Question: which of 9 films that contain selenium has an ionisation energy of 5.02 eV, within 0.03 eV? The ionisation energy is calculated with PBE in Quantum ESPRESSO 7.5, one candidate at a time. Table: band gap for each candidate, from earlier calculations.

| candidate | crystal structure | film | band gap (eV) |
|---|---|---|---|
| Be3Se2S(11-20) | – | 11 Å, S at the surface | 3.125 |
| CdPbSeS(11-20) | P3m1 | 4.1 Å | 0.882 |
| AlCuSe2(110) | I-42d | 4.0 Å | 2.488 |
| ZnCd2Se2S(010) | Cm | 6.3 Å | 1.652 |
| La2Se2S(11-20) | P-6m2 | 7.0 Å | 0.788 |
| Hg5Te3Se2(100) | C2 | 15.4 Å | 0.437 |
| CdHg4Se5(100) | I-4m2 | 6.6 Å | 0.682 |
| Te5Se(100) | P2 | 11.6 Å | 0.359 |
| Cd2HgTe2Se(100) | I-4m2 | 6.9 Å | 0.975 |

The choice uses a trend from earlier results for films that contain selenium: where the band gap is larger, the ionisation energy is mostly higher.

1. The first candidate is Be3Se2S(11-20). Its ionisation energy comes out as 6.03 eV.
2. Too high, so next a crystal with a smaller band gap: ZnCd2Se2S(010), at 1.652 eV. It gives 5.75 eV.
3. To lower the result, the next crystal has a smaller band gap: CdHg4Se5(100), 0.682 eV, giving 5.33 eV.
4. The result is above the target. A smaller band gap is needed, so Te5Se(100) (0.359 eV) comes next and gives 5.02 eV.

The search is over: this is the crystal sought. Total: four runs.